The question: which of 16 crystals of space group P6/mmm has a maximum zone-centre phonon frequency without LO shift of 374.06 cm⁻¹, within 10.00 cm⁻¹? The maximum zone-centre phonon frequency without LO shift is calculated with SevenNet-l3i5 in SevenNet 0.13.0, one candidate at a time.

For each candidate, the mean atomic mass is already known:

```json
[
  {"candidate": "InNi3Sn2", "mean atomic mass (u)": 88},
  {"candidate": "LaRu3SiGe", "mean atomic mass (u)": 90},
  {"candidate": "Ni3CuSn2", "mean atomic mass (u)": 80},
  {"candidate": "Ni3Sn2Sb", "mean atomic mass (u)": 89},
  {"candidate": "MgBi2", "mean atomic mass (u)": 147},
  {"candidate": "AgRu3Si2", "mean atomic mass (u)": 78},
  {"candidate": "NbAl2", "mean atomic mass (u)": 49},
  {"candidate": "Zr", "mean atomic mass (u)": 91},
  {"candidate": "LaRu3Pb2", "mean atomic mass (u)": 143},
  {"candidate": "PtPb", "mean atomic mass (u)": 201},
  {"candidate": "NaLaPd10", "mean atomic mass (u)": 102},
  {"candidate": "SrHfCu10", "mean atomic mass (u)": 75},
  {"candidate": "TiAl6Co6", "mean atomic mass (u)": 43},
  {"candidate": "TiCo6Si6", "mean atomic mass (u)": 44},
  {"candidate": "Ni3AuSn2", "mean atomic mass (u)": 102},
  {"candidate": "MgCo6Si6", "mean atomic mass (u)": 42}
]
```

We know something from earlier results. In crystals of space group P6/mmm, the maximum zone-centre phonon frequency without LO shift is mostly lower when the mean atomic mass is higher. The search uses this.

First candidate: Ni3CuSn2, with a maximum zone-centre phonon frequency without LO shift of 278.16 cm⁻¹. Below the target, so we move to a lower mean atomic mass. TiCo6Si6 (44 u) yields 495.55 cm⁻¹. Linear estimate from the last two results: mean atomic mass about 64 u. Closest remaining candidate SrHfCu10 (75 u) gives 297.87 cm⁻¹. The linear estimate from the last two results is a mean atomic mass of about 63 u. Among the remaining candidates, NbAl2 is nearest, with 49 u. The result is 380.39 cm⁻¹. This is the crystal we were looking for. Its result matches the target, 374.06 cm⁻¹.